## A target in-plane stress for In4Ag5Sn (Cm) and the biaxial strain in the (010) plane that yields it

The in-plane stress of In4Ag5Sn (Cm) depends on the biaxial strain in the (010) plane. We look for the biaxial strain in the (010) plane that gives -1.06 GPa, within 0.10 GPa. For this we run r2SCAN calculations in VASP. Only a fixed set of settings is available. These are -2, -1, +1 and +2 %.

We begin with +1 %. This gives 0.79 GPa. Our value is too high. It is known that more stretching needs more tensile stress. This points to -1 % as the next setting. With -1 %, the value is -0.67 GPa. The last two runs give a linear estimate of about -1.5 %. The nearest available setting is -2 %. There we get -1.06 GPa. The result agrees with -1.06 GPa within the tolerance. The search ends after three runs.

The next table collects the runs described so far. They are listed in the order they were made.

| strain (%) | in-plane stress (GPa) |
|---|---|
| 1 | 0.79 |
| -1 | -0.67 |
| -2 | -1.06 |